### The volume per atom of crystals that contain lithium: looking for a match

Which of 11 crystals that contain lithium has a volume per atom of 27.500 Å³, within 0.800 Å³? The volume per atom is calculated with PET-OMat-S in UPET, one candidate at a time.

The table below gives the known mean atomic mass of every candidate.

| candidate | mean atomic mass (u) |
|---|---|
| NaLiTaNbSe6 (Cm) | 77.8 |
| Li2FeCo3O8 (R3m) | 26.8 |
| NaLiPd6 (C2/m) | 83.6 |
| LiTaGeO5 (C2/c) | 42.6 |
| LiSbTe2 (Imma) | 96.0 |
| K2Li8NbVO10 (P1) | 19.9 |
| Li7SbO6 (R3) | 19.0 |
| Li2Zn2AsP (R3m) | 41.8 |
| Ca2LiMg2B3N6 (Fmmm) | 18.0 |
| KLiZnS2 (I-4m2) | 35.1 |
| LiCu4S4 (P-3m1) | 43.3 |

For crystals that contain lithium, earlier work suggests a general tendency: where the mean atomic mass is higher, the volume per atom is mostly larger as well. The search makes use of this.

The search starts with Li7SbO6, which gives 9.508 Å³. The last result lies below the target, which points to a crystal with a higher mean atomic mass. NaLiTaNbSe6, at 77.8 u, produces 35.748 Å³. Since the value is too high, the next candidate should have a lower mean atomic mass. LiCu4S4, with 43.3 u, gives 16.135 Å³. No crystal emerged from this search. According to the results and the rule that steered it, the crystal in question ought to have a mean atomic mass of between 43.3 u and 77.8 u, but none of the candidates still untried lies there. The nearest value, 35.748 Å³, belonged to NaLiTaNbSe6.